### Which of the crystals of space group Cm has the wanted formation energy

Among 13 crystals of space group Cm, which one has a formation energy of -0.6433 eV/atom to within 0.0800 eV/atom? We calculate the formation energy with PBEsol in SIESTA 5.4.2, taking one candidate at a time.

Earlier calculations provide the mean nearest-neighbour distance of every candidate. These values are collected in the following table.

| candidate | mean nearest-neighbour distance (Å) |
|---|---|
| Na4SiGeO6 | 1.890 |
| WSiSn | 2.665 |
| CaZn3O4 | 1.993 |
| AlGa3O6 | 1.845 |
| Ta2MnFeO8 | 1.895 |
| Mg5HgTe2Se3S | 2.599 |
| Al2Ga3As4P | 2.429 |
| Hg4TeSe3 | 2.641 |
| Mg6Te4SeS | 2.810 |
| ZnHgSe2 | 2.515 |
| Ni7PtSi8 | 2.287 |
| Sn4Se3S5 | 2.628 |
| Mn2CuSbSe4 | 2.468 |

We know from earlier results that, within crystals of space group Cm, a larger mean nearest-neighbour distance usually comes with a higher formation energy, and we let this guide the choice.

The search opens with Hg4TeSe3, which gives -0.2251 eV/atom. This is too high, so the next candidate should have a smaller mean nearest-neighbour distance. We take Mn2CuSbSe4, with a mean nearest-neighbour distance of 2.468 Å, and obtain -0.1547 eV/atom. Here the rule of thumb fails, since Mn2CuSbSe4 lies further from the target than before. Other factors besides the mean nearest-neighbour distance play a part, and the search continues. Since the value is too high, we choose Al2Ga3As4P, which has a smaller mean nearest-neighbour distance of 2.429 Å. The calculation yields -0.3909 eV/atom. The result lies above the target, and we therefore turn to a crystal with a smaller mean nearest-neighbour distance: Ni7PtSi8, whose mean nearest-neighbour distance is 2.287 Å. It gives -0.5922 eV/atom. With this value inside the tolerance, the search is complete after four runs, and this crystal is the one sought.